Finding the pressure that gives CaF2 (fluorite) a chosen volume per atom

Using VASP with PBEsol, runs at several values of the pressure are made until the volume per atom of CaF2 (fluorite) is within 0.08 Å³ of 12.35 Å³. Runs are available only at the following settings: 0, 4, 8 and 16 GPa.

The first calculation is done at 0 GPa and comes out at 13.32 Å³. Going to 8 GPa is the natural next step, because the value is too high and pressure lowers the volume per atom. The run at 8 GPa gives 12.33 Å³. That falls within the tolerance, which completes the search in two runs.